The question is which pressure brings the volume per atom of BaPbNCl (Pmm2) to 23.35 Å³, within 0.20 Å³. It is answered with vdW-DF3-opt1 in Quantum ESPRESSO. Values are available at 0, 1.5, 3, 4.5 and 6 GPa. Other settings have no entries.

At 0 GPa, the first run gives 26.52 Å³. The current value is too high. The next setting is 1.5 GPa, because pressure lowers the volume per atom. The result is 25.54 Å³. A linear estimate from the last two runs gives about 4.9 GPa. We run at the nearest setting, 4.5 GPa, and get 24.06 Å³. A straight line through the last two runs reaches the target at about 5.9 GPa. The nearest available setting is 6 GPa. It gives 23.47 Å³. This is close enough to 23.35 Å³. The search is complete.